We sought the pressure at which the mean nearest-neighbour distance of In2Ge2O7 (C2/m) reaches 1.851 Å, within 0.002 Å, using revPBE calculations in SIESTA 5.4.2. Runs can be carried out only at 0, 3, 6 and 12 GPa, with no intermediate settings.

A first calculation at 0 GPa gives a value of 1.871 Å. With the current value too high, the choice of the next setting follows from the fact that pressure usually brings the atoms closer together. Accordingly, 6 GPa is calculated next and yields 1.851 Å. The result lies close enough to 1.851 Å to fall within the tolerance, and no further runs are needed.